The question was which of 9 crystals of space group Pmm2 had a density of 10.46 g/cm³, within 0.20 g/cm³. It was answered by r2SCAN calculations in VASP, one candidate after another.

The table below gives the known mean atomic mass of each candidate.

```
candidate    mean atomic mass (u)
TaFePb2O6                   74.72
AlGa3SbN3                   49.99
Cd4TeS3                     84.18
ZrTi2WSi4                   60.39
TaNb3Bi2As2                128.43
Hg4Te3S                    152.15
Ta3Nb3Al2                  109.44
TaVO5                       44.56
ScAl3N4                     22.74
```

The choice of the next candidate was guided by earlier results for crystals of space group Pmm2: in these, a higher mean atomic mass was mostly found together with a higher density.

First, AlGa3SbN3 was calculated, giving 5.25 g/cm³. To raise the value, a higher mean atomic mass was needed. TaNb3Bi2As2, with a mean atomic mass of 128.43 u, came next and gave 10.50 g/cm³. This was the crystal that had been looked for, and the search ended after two runs.